### Adjusting biaxial strain in the (001) plane to reach a target volume per atom for Ba3GeO5 (I4/mcm)

Goal: a volume per atom of 18.195 Å³ for Ba3GeO5 (I4/mcm), within 0.010 Å³, by adjusting the biaxial strain in the (001) plane. All runs use PBE in Quantum ESPRESSO. Calculations can be run at 0, +0.5, +1 and +1.5 %, but not at values in between or beyond these.

At 0 %, the first calculation yields 17.919 Å³. The value so far is too low. Since stretching a crystal usually gives it more volume, I moved to +1 %, which gave 18.102 Å³. A linear estimate from the last two runs puts the target near +1.51 %, so I run at +1.5 %, the closest setting available. It gives 18.193 Å³. With that, the target is met and no further runs are needed.

Below is the full list of runs described above, from first to last.

```json
[
  {"strain (%)": 0, "volume per atom (Å³)": 17.919},
  {"strain (%)": 1, "volume per atom (Å³)": 18.102},
  {"strain (%)": 1.5, "volume per atom (Å³)": 18.193}
]
```